For MnCoPt2B2 (Cm), the biaxial strain in the (001) plane is sought at which the mean nearest-neighbour distance equals 2.0523 Å within 0.0008 Å. The search uses SevenNet-l3i5 as implemented in SevenNet. Runs may be carried out at 0, +1.2, +2.4 and +3.6 %, and at no other settings.

The search begins at +2.4 %, where the value is 2.0667 Å.

The value so far is too high. Since stretching a crystal usually moves its atoms apart, the next setting lies on the side this indicates, and 0 % gives 2.0523 Å.

With this the target of 2.0523 Å is met to within tolerance, and no further runs are needed.